This workflow looks for the biaxial strain in the (010) plane that brings the minimum direct gap of Si3GeSn2N8 (Pm) to 2.157 eV, with a tolerance of 0.020 eV. The calculations use LDA in CP2K 2026.2. Before these calculations, the structures had been relaxed with a different method, PBE. Runs are available only at the following settings: -3, -2, -1 and 0 %.

The starting point is 0 %, and the result there is 1.993 eV. With the first run at the edge of the available settings already too low, the search can only continue in one direction. It proceeds to -2 %, where the result is 2.262 eV. The last two results define a straight line that reaches the target at about -1.2 %. Since the closest setting available is -1 %, the next run uses it and gives 2.149 eV. That is close enough to the target of 2.157 eV, and the search stops after three runs.

All of the runs from the steps above are collected here in the order they were carried out.

\begin{tabular}{lr}
\hline
strain (\%) & minimum direct gap (eV) \\
\hline
0 & 1.993 \\
-2 & 2.262 \\
-1 & 2.149 \\
\hline
\end{tabular}